Finding a crystal with a chosen ionisation energy among films that contain selenium

The question in this section is which of 10 films that contain selenium has an ionisation energy of 5.335 eV, to within 0.080 eV. The ionisation energy was calculated one candidate at a time with PBEsol in Quantum ESPRESSO. The crystal structures had already been relaxed with PBE before these calculations were done. The table below lists the band gap of each candidate, taken from earlier calculations.

| candidate | crystal structure | film | band gap (eV) |
|---|---|---|---|
| HgSe(110) | zinc blende | 6.7 Å | 0.61 |
| Na2Nb2SeO5(10-11) | – | 9 Å, Se at the surface | 2.44 |
| In2Se3(110) | Imm2 | 11.6 Å | 1.19 |
| ZrGeSeO3(001) | – | 11 Å, Se at the surface | 0.25 |
| Nb2Se3(010) | P2_1/m | 5.2 Å | 0.29 |
| Zr2Ti2SeO7(100) | – | 8 Å, Se at the surface | 2.47 |
| Sr3Cd3Ge3Te8Se4(100) | – | 13 Å, Se at the surface | 0.69 |
| SnSe(001) | rock salt | 9.0 Å | 0.32 |
| SrSnSe2(11-20) | R-3m | 8.8 Å | 1.53 |
| Cd3TeSeS(100) | Imm2 | 8.9 Å | 1.10 |

Among films that contain selenium, previous results show that the ionisation energy is mostly higher where the band gap is larger, so the choice was guided by the band gap.

The first candidate is ZrGeSeO3(001), and its ionisation energy comes out as 4.874 eV. The value is below the target, so the next candidate has a larger band gap. This is Sr3Cd3Ge3Te8Se4(100) (0.69 eV), which gives 5.423 eV. A linear estimate based on the last two results suggests a band gap of about 0.62 eV. Of the remaining crystals, HgSe(110) (0.61 eV) lies nearest to this, and its result is 5.376 eV. As this falls within the tolerance, this crystal is the one sought, and no further crystals were examined.